Finding a crystal with a given density among crystals that contain germanium

Goal: among 10 crystals that contain germanium, a crystal with a density of 7.372 g/cm³ (within 0.200 g/cm³). Each candidate was run singly with PBEsol in GPAW 26.7.0.

Listed below is the mean atomic mass of each candidate, known in advance.

```
candidate   structure  mean atomic mass (u)
FeGe           P6/mmm                 64.24
Zn2GeSnN4          Pc                 47.27
Ge3C           Pmn2_1                 57.48
TaGe2Pb2C        P3m1                125.44
TiGeC2         P6_3mc                 36.13
Co4GeSn         P-6m2                 71.18
Pt2SiGe          Pmma                122.72
W2MoSi3Ge3         Cm                 85.09
Ge3Pb          P6_3mc                106.27
Zr2SiGe        Pmn2_1                 70.79
```

Guide for the choice: in earlier results for crystals that contain germanium, those with a higher mean atomic mass mostly also had a higher density.

A first calculation on Pt2SiGe gave a density of 13.523 g/cm³. To bring the value down toward the target, a lower mean atomic mass was tried: TiGeC2, at 36.13 u, which gave 4.782 g/cm³. A linear estimate gave a mean atomic mass of about 61.79 u for the target. Among the remaining crystals, FeGe (64.24 u) came nearest. It gave 7.670 g/cm³. The last two results, joined by a straight line, placed the target near a mean atomic mass of 61.34 u. The nearest candidate left, Ge3C at 57.48 u, was run next and gave 5.639 g/cm³. The search ended without a match. The results so far and the rule guiding the search indicated that the wanted crystal should have a mean atomic mass between 57.48 u and 64.24 u, but none of the untried candidates fell in that range. The closest result was that of FeGe, at 7.670 g/cm³.